Finding the share of N replaced by C that gives Al3InN4 (Pm-3m) a chosen lattice parameter a

The lattice parameter a of Al3InN4 (Pm-3m) is to be brought to 4.299 Å, within 0.001 Å, by a suitable choice of share of N replaced by C. The calculations use SevenNet-0 in SevenNet. Runs are possible at 0, 3.12, 6.25 and 12.5 %, and not at any setting in between.

The first run, at 6.25 %, gives 4.311 Å.

This lies above the target. To see which way the value moves, a second run is made at 12.5 %, which gives 4.328 Å.

Following a straight line through the last two runs, the target lies near 1.8 %. The next run uses 3.12 %, the nearest setting, and gives 4.305 Å.

The last two results, joined by a straight line, reach the target at about 0.7 %. A run at 0 %, the nearest setting, gives 4.299 Å.

Since this falls within the tolerance, the search is complete after four runs.